Which of 9 crystals of space group I4_1/a has an elastic constant C33 of 81.6 GPa, within 5.0 GPa? Candidates were calculated one at a time with PET-OMAD-S in UPET 0.3.1.

Earlier calculations had already given the mean nearest-neighbour distance of every candidate. These values are listed below.

| candidate | mean nearest-neighbour distance (Å) |
|---|---|
| BaWO4 | 1.948 |
| KTcO4 | 1.897 |
| GeSnO4 | 1.839 |
| BiAsO4 | 1.852 |
| InAsO4 | 1.820 |
| SrMoS4 | 2.327 |
| SrWO4 | 1.922 |
| CaMoS4 | 2.308 |
| SrWS4 | 2.335 |

Earlier results for crystals of space group I4_1/a showed that those with a larger mean nearest-neighbour distance mostly had a lower elastic constant C33. This guided the choice of candidates.

First, SrMoS4 was calculated: 49.2 GPa.

Too low, so the search moved to a smaller mean nearest-neighbour distance, choosing BaWO4 at 1.948 Å. It gave 81.1 GPa.

This one fell within the tolerance and was taken as the result of the search for 81.6 GPa.